Search over biaxial strain in the (110) plane for AlP (zinc blende): the minimum direct gap should come to 2.53 eV within 0.03 eV. Calculations: PBE, Elk. Calculations can be done at -1.2, 0, +1.2 and +2.4 % only.

Run 1 at 0 % yields 3.06 eV. Above target. To find the direction, a second run at -1.2 %: 3.11 eV.

The last step moved away from the target, so +1.2 %, on the other side, is next. It gives 2.81 eV. Drawing a straight line through the last two results gives about +3.4 %. +2.4 % is the nearest setting and yields 2.54 eV. This meets the target within the tolerance, and no further runs are needed.